**A search by effective hole mass among crystals of space group R-3m**

Question: which of 10 crystals of space group R-3m has an effective hole mass of 0.779 mₑ, within 0.060 mₑ? The effective hole mass is calculated with LDA in SIESTA, one candidate at a time. Each candidate has a known band gap from earlier work. The values are these:

| candidate | band gap (eV) |
|---|---|
| Zn2Al3InO8 | 3.016 |
| KYSe2 | 1.713 |
| YAlN2 | 0.491 |
| HgPb3S4 | 0.458 |
| Al4C3 | 1.274 |
| Al3InCd2O8 | 1.967 |
| RbBiS2 | 1.301 |
| LiAgCl2 | 2.606 |
| NaTaN2 | 1.241 |
| MgPbS2 | 0.749 |

Earlier data on crystals of space group R-3m help here. Those with a larger band gap tend to have a larger effective hole mass. So the band gap points to the next candidate.

HgPb3S4 is calculated first. It gives 0.339 mₑ. Too low. Next comes a crystal with a larger band gap, NaTaN2 (1.241 eV). Result: 0.340 mₑ. The result is below the target. So the next pick is Al3InCd2O8, with a larger band gap of 1.967 eV. It gives 1.732 mₑ. Linear estimate from the last two results: a band gap of about 1.470 eV. The nearest remaining candidate is RbBiS2 (1.301 eV). Result: 0.753 mₑ. The tolerance is met, so this is the crystal we wanted.